### Si3Ge3N8 (Pm): density against share of Ge replaced by Zr

Which share of Ge replaced by Zr brings the density of Si3Ge3N8 (Pm) to 4.168 g/cm³? We accept results within 0.010 g/cm³. Each run is done with the unnamed code at the PBEsol level. Runs can be done at 0, 33.3, 66.7 and 100 % and nowhere else. Any answer has to come from one of these settings.

Starting point: 100 %. This gives 4.130 g/cm³. Run one sat at the edge of the available settings. The value it gave was too low. So the search can only move one way from here. Next up is 33.3 %, which gives 4.230 g/cm³. A linear estimate from the last two points puts the target near 75 %. We run 66.7 %, the closest setting. It gives 4.203 g/cm³. No setting reaches the target of 4.168 g/cm³. The results for 66.7 % and 100 % lie on either side of it. Neither is within the tolerance. The closest is 66.7 %, with 4.203 g/cm³. A straight line between the two results reaches the target at about 83 %.